Which of 15 crystals of space group C2/m has a maximum zone-centre phonon frequency without LO shift of 838 cm⁻¹, within 20 cm⁻¹? To find out, the maximum zone-centre phonon frequency without LO shift is calculated with MACE-MPA-0 in MACE, one candidate at a time.

The table shows the mean nearest-neighbour distance for every candidate, taken from earlier calculations.

```
candidate    mean nearest-neighbour distance (Å)
TaWSi2Ge2                                 2.6843
TiSiSn2O8                                 1.8926
MgZn2Cd2S5                                2.5594
Ta2VMoC4                                  2.1591
Bi4SbBrO4                                 2.5115
HfZnTl2S4                                 2.6348
KScHf2O6                                  2.0730
TiRuSb2O6                                 2.0166
TaAsP                                     2.4885
HfGa4O8                                   1.9119
ZnSnO2                                    2.1313
GaInSiO4                                  1.8677
MgZn2Cd2Se5                               2.6931
NbCuSe3                                   2.3966
TaGaN2O                                   1.9442
```

Earlier results for crystals of space group C2/m show that those with a larger mean nearest-neighbour distance mostly have a lower maximum zone-centre phonon frequency without LO shift. This guides the choice of the next candidate. We begin with MgZn2Cd2S5. Its maximum zone-centre phonon frequency without LO shift comes out as 278 cm⁻¹. The value falls short, which calls for a smaller mean nearest-neighbour distance. Next comes TiSiSn2O8, with 1.8926 Å, and it yields 777 cm⁻¹. Since the result is too low, the search turns to GaInSiO4, whose mean nearest-neighbour distance is smaller at 1.8677 Å. Its result is 849 cm⁻¹. This crystal meets the target, and the search stops here.